# Ionisation energy of films that contain tellurium: search for a set value

Of 10 films that contain tellurium, one with an ionisation energy of 5.60 eV, within 0.08 eV, is sought. Each candidate is calculated in turn with LDA in GPAW 26.7.0. The crystal structures were relaxed beforehand with HSE06.

Band gap of the candidates, from earlier calculations:

```
candidate          crystal structure    film  band gap (eV)
SrGeTeO6(11-20)                 P312   7.6 Å          1.684
Ag2SnTe2Se(010)               Cmc2_1  13.4 Å          0.242
Zn2BeTeSe2(11-20)               P3m1   9.9 Å          1.742
TeO2(100)                 P2_12_12_1  10.7 Å          2.732
Ga2GeTe(110)                   I-42d   4.2 Å          1.081
In2GeTe(110)                   I-42d   4.5 Å          1.236
ZnAlSbTe(11-20)                  R3m   8.7 Å          1.331
Sn2Te5(100)                     C2/m  17.5 Å          0.708
Sc2TeS2(010)                    Immm   7.6 Å          1.072
Pb3TeSe2(110)                   P2/m   7.6 Å          0.695
```

For films that contain tellurium, earlier results indicate that band gap and ionisation energy mostly rise together: a larger band gap usually means a higher ionisation energy. The next candidate is picked on this basis. First, Zn2BeTeSe2(11-20). Result: 5.77 eV. The result exceeds the target. Next: SrGeTeO6(11-20), whose band gap is smaller (1.684 eV). Result: 6.97 eV. Against the rule of thumb, SrGeTeO6(11-20) moved the result away from the target. Band gap alone does not decide, and the search goes on. Since the last result is too high, the next candidate has a smaller band gap: Pb3TeSe2(110), at 0.695 eV, giving 4.87 eV. The linear estimate for the band gap is about 1.039 eV, and of the remaining candidates Sc2TeS2(010) comes nearest, with 1.072 eV. It gives 5.63 eV. Sc2TeS2(010) meets the target with 5.63 eV, after four runs.